**Target minimum optical phonon frequency in crystals that contain hafnium: a candidate search**

Which of 11 crystals that contain hafnium has a minimum optical phonon frequency of 180.5 cm⁻¹, within 5.0 cm⁻¹? This was determined by calculating the minimum optical phonon frequency of one candidate at a time in GPAW with PBEsol.

For each candidate, bulk modulus is already known from earlier calculations and is listed here:

\begin{tabular}{lr}
\hline
candidate & bulk modulus (GPa) \\
\hline
HfWTe8 (P422) & 39.1 \\
HfPdSi (half-Heusler) & 159.9 \\
HfZn2SnO6 (R3) & 185.3 \\
Rb2CaHfSe4 (C2/m) & 39.0 \\
Zr2HfN3 (I4/mmm) & 277.1 \\
BaHfS3 (P3m1) & 68.1 \\
Cs2HfS3 (P2\_1/m) & 34.3 \\
ZrHfO4 (I-4m2) & 188.6 \\
Hf3TaC4 (Pm-3m) & 278.3 \\
ZrHfSiGe (P4/mmm) & 124.0 \\
ZrHfN2 (P4/mmm) & 281.1 \\
\hline
\end{tabular}

Previous results on crystals that contain hafnium were used as a guide. For these, a higher bulk modulus has mostly been accompanied by a higher minimum optical phonon frequency.

1. The first candidate is ZrHfSiGe, for which a minimum optical phonon frequency of 85.0 cm⁻¹ is obtained.
2. Too low a value is obtained, so the search moves to a higher bulk modulus. ZrHfN2, at 281.1 GPa, gives 177.6 cm⁻¹.

The search therefore stops here, since this is the crystal that was sought.